Here we have 11 crystals of space group Pmm2 that contain nitrogen, and we want the one whose shear modulus is 147 GPa, within 7 GPa. We'll compute shear modulus candidate by candidate with PET-OMAD-S in UPET 0.3.1. Here is the volume per atom of each candidate, from earlier calculations:

| candidate | volume per atom (Å³) |
|---|---|
| AlIn3Sb2N2 | 21.9 |
| HfTi3C2N2 | 10.2 |
| ZrNbN2 | 11.3 |
| AlIn3SbN3 | 17.8 |
| Ga4SbAs2N | 20.5 |
| TaWMo2N4 | 10.1 |
| TaNbW2C2N2 | 10.5 |
| Ti2WMoCN | 12.2 |
| VWN2 | 9.3 |
| GaIn3As3N | 23.2 |
| Ta5NbN6 | 10.6 |

In crystals of space group Pmm2 that contain nitrogen, the trend from earlier results is that the shear modulus is mostly lower where the volume per atom is larger. We'll let that guide the choice.

Starting with Ga4SbAs2N, the result is 35 GPa.

This is too low. A crystal with a smaller volume per atom is next. This is Ti2WMoCN, with a volume per atom of 12.2 Å³. It gives 90 GPa.

Since the result is below the target, we pick TaWMo2N4 with its smaller volume per atom of 10.1 Å³. That gives 147 GPa.

That's within the tolerance of the target, so we have found our crystal.